For HfN (rock salt) I wanted the share of Hf replaced by Sc at which the maximum zone-centre vibration frequency reaches 517.1 cm⁻¹, within 2.0 cm⁻¹. I searched for it with r2SCAN calculations in the unnamed code. The available settings are 0, 25, 50, 75 and 100 %. No runs are possible between or beyond these values.

I started at 25 %, which gave 511.4 cm⁻¹.

The value is too low, and one run alone does not show the direction. A second run at 75 % gave 548.8 cm⁻¹.

Since the target falls between the runs at 25 % and 75 %, I chose 50 %, between the two. It gave 518.5 cm⁻¹.

Since this lies within the tolerance, no further runs were needed. The search took three runs in total.